This memo records a search for the biaxial strain in the (0001) plane at which Sb16Te3 (R-3m) has a mean nearest-neighbour distance of 2.9710 Å, within 0.0020 Å, using PBE+D3(BJ) in VASP. The accessible settings are limited to 0, +1, +2 and +3 %.

The first run, at +3 %, gives 2.9955 Å.

The current value is too high. Since stretching a crystal usually moves its atoms apart, the next run uses +1 %. It gives 2.9723 Å. The result meets the target of 2.9710 Å within tolerance. The search ends after two runs.